## Determination of the biaxial strain in the (100) plane that gives Ga2In2AsN3 (Pmm2) the required mean nearest-neighbour distance

The aim is to find the biaxial strain in the (100) plane at which the mean nearest-neighbour distance of Ga2In2AsN3 (Pmm2) reaches 2.1127 Å, within 0.0010 Å. This is determined by calculations with PBEsol in VASP 6.6.1. Runs can be carried out at 0, +0.5, +1 and +1.5 % only.

At 0 %, the starting point, the calculation returns 2.1100 Å. At this stage the result is too low. It is known that stretching a crystal usually moves its atoms apart. The search therefore moves to +0.5 %, where the calculated value is 2.1149 Å. The target of 2.1127 Å lies between the results for 0 % and +0.5 %, which are neighbouring settings, but neither result is within the tolerance. The closer of the two is +0.5 %, with 2.1149 Å. Linear interpolation between the two results places the target at about +0.28 %.